Task: among 10 crystals that contain aluminium, find one with a band gap of 6.41 eV to within 0.30 eV. Candidates are calculated one after another with r2SCAN+D3(BJ) in GPAW. The crystal structures were relaxed beforehand with PBE+D3(BJ).

Here is the mean atomic mass for every candidate, known before the search:

\begin{tabular}{lrr}
\hline
candidate & structure & mean atomic mass (u) \\
\hline
AlAgPCl & R3m & 50 \\
AlAuBr4 & Cmmm & 91 \\
Al2SeS & P3m1 & 41 \\
AlH3O3 & P2\_1/c & 11 \\
Al2GaB3N6 & Cm & 20 \\
AlHO2 & Pmmn & 15 \\
AlHO2 & Pnnm & 15 \\
AlB5As6 & Amm2 & 44 \\
Al2BiSb & P4mm & 96 \\
AlHO2 & Pmn2\_1 & 15 \\
\hline
\end{tabular}

Earlier work on crystals that contain aluminium suggests a rule of thumb: where the mean atomic mass is higher, the band gap is mostly smaller. We follow it here.

Starting with Al2BiSb: 0.00 eV. That falls short. Trying a lower mean atomic mass with Al2GaB3N6 (20 u) gives 2.02 eV. Too low, so we chose AlHO2 (Pmmn), with a lower mean atomic mass of 15 u. It gives 5.85 eV. Below target. Next is AlH3O3, with a lower mean atomic mass (11 u). Result: 6.37 eV. This is the crystal we were looking for, found after four runs.